**Searching over the strain along [001] under uniaxial stress to reach a target uniaxial stress for SiC (zinc blende)**

Our goal was a uniaxial stress of -6.894 GPa, within 1.000 GPa, for SiC (zinc blende). The question was which strain along [001] under uniaxial stress gave this, and we found out by calculation with Tersoff in LAMMPS 22 Jul 2025. We restricted ourselves to -2.4, -1.2, +1.2 and +2.4 %, because no calculations could be carried out at any other setting.

We began with a run at +1.2 %, which gave 4.557 GPa. We were too high at this stage. Since more stretching needs more tensile stress, we moved to -2.4 %, on the side that should correct this. That run gave -9.304 GPa. The runs at -2.4 % and +1.2 % bracketed the target. We picked -1.2 % between them and got -4.533 GPa. No available setting gave a value within the tolerance. The target of -6.894 GPa was between the results for -2.4 % and -1.2 %, and since these two were neighbours, there was nothing left to test between them. We recorded -1.2 % as the closest, with -4.533 GPa, and noted that a straight line between the two results crossed the target at about -1.8 %.